The question here is which of 8 crystals of three elements has a longitudinal speed of sound of 4.215 km/s, within 0.080 km/s. The longitudinal speed of sound is calculated with PET-OMAD-S in UPET, one candidate at a time. Earlier calculations provide the mean nearest-neighbour distance of each candidate, and we list these values here.

\begin{tabular}{lrr}
\hline
candidate & structure & mean nearest-neighbour distance (Å) \\
\hline
CaRh2P2 & I4/mmm & 2.448 \\
La4AsP3 & Pm-3m & 3.019 \\
Zr2Nb4C3 & P-3m1 & 2.205 \\
WPbSe4 & I4\_1/a & 2.446 \\
YOs4Sb12 & Im-3 & 2.666 \\
W2S5O & I4/mmm & 2.167 \\
YInN2 & C2/m & 2.348 \\
MgGeSe3 & R-3 & 2.564 \\
\hline
\end{tabular}

Since earlier results for crystals of three elements show that a larger mean nearest-neighbour distance mostly goes with a lower longitudinal speed of sound, this trend serves as a guide in the search. We begin with CaRh2P2, which gives 6.006 km/s. The result is too high. Following the rule of thumb, we pick YOs4Sb12, which has a larger mean nearest-neighbour distance of 2.666 Å, and obtain 4.035 km/s. A linear estimate from the last two results suggests a mean nearest-neighbour distance near 2.646 Å. The closest remaining candidate is MgGeSe3, at 2.564 Å, which yields 4.247 km/s. This crystal is the one we were looking for, found after three runs.